We look for the share of Pd replaced by In that brings the lattice parameter c of NiPd (R-3m) to 12.75 Å, within 0.01 Å, calculating each setting with PET-OMat-S in UPET 0.3.1. Only the settings 0, 6.25, 12.5 and 25 % are available, so the search is limited to these values.

Run one is at 25 %. It gives 12.92 Å.

The value from the first run, made at the extreme setting, is too high. With only one direction left, we take 6.25 % next. The result is 12.74 Å.

The value lies within the tolerance of the target, so no further runs are needed.

The runs, interpolated, would give exactly 12.75 Å at about 7.29 %.